Using PW91 in VASP, we search for the thickness of a film with (11-20) faces at which NbN (WC type) has a work function of 4.113 eV, to within 0.002 eV. The geometries entering these calculations had been relaxed with PBEsol. Calculations are available only at 4.4, 7.3, 10.3 and 13.2 Å.

We begin at 4.4 Å, which gives 3.846 eV.
Starting from an extreme setting, the first run fell short of the target. With one side of the range excluded, 10.3 Å was chosen next and gave 4.112 eV.
The target of 4.113 eV is thus met within the tolerance, and the search stops here.